The question is which of 16 crystals that contain germanium has a band gap of 3.4 eV, within 0.1 eV. The band gap is calculated for one candidate at a time with PBEsol+D3 in GPAW 26.7.0. Before these calculations, all structures had been relaxed with PBEsol. For all candidates the mean atomic mass is known in advance, as shown in the following table.

```
candidate,mean atomic mass (u)
GeO2 (P3_221),34.9
Ge2Sn3C (I-4m2),85.6
SiGeO4 (P2_12_12),27.5
Ge2Pb3C (I-4m2),129.8
Si2GeSnO8 (Cmm2),31.3
SiGeO4 (Cmmm),27.5
MgGeAs2 (Pna2_1),61.7
GeSnO4 (I-4m2),42.6
GeSn2C (Pmn2_1),80.5
Si3GeSnC3 (P3m1),39.0
GeC (wurtzite),42.3
GePb2C (Pmn2_1),124.8
Ge2SnPb2C (Imm2),115.1
Si2GeSnO8 (Immm),31.3
GeO2 (I4_1/amd),34.9
Na2ZnGeO4 (C222_1),31.0
```

Since earlier results for crystals that contain germanium show that a higher mean atomic mass mostly comes with a smaller band gap, that relation is used to decide which candidate to try.

Ge2Pb3C was calculated first and gives a band gap of 0.0 eV. The result is too low, so a crystal whose mean atomic mass is lower comes next. That is Si3GeSnC3 (39.0 u), which gives 0.0 eV. As the result lies below the target, the search continues with SiGeO4 (P2_12_12), where the mean atomic mass is lower at 27.5 u, and obtains 3.3 eV. Since this meets the target value 3.4 eV, the search is finished.